## Finding the pressure that gives Ru2BiAsO6 (R3) a chosen volume per atom

The aim is to find the pressure that brings the volume per atom of Ru2BiAsO6 (R3) to 11.13 Å³, to within 0.05 Å³. Each run is a calculation with rev-vdW-DF2 in CP2K 2026.2. Calculations are available only at 0, 3, 6 and 12 GPa.

The calculation at 0 GPa, the first in the series, gives 12.05 Å³.

The value found up to this point is too high. Pressure lowers the volume per atom, so the search moves to 6 GPa, where the result is 11.53 Å³.

The last two runs, joined by a straight line, point to about 10.6 GPa. The nearest setting on offer is 12 GPa. It gives 11.12 Å³.

The target is reached within the tolerance, and the search finishes here.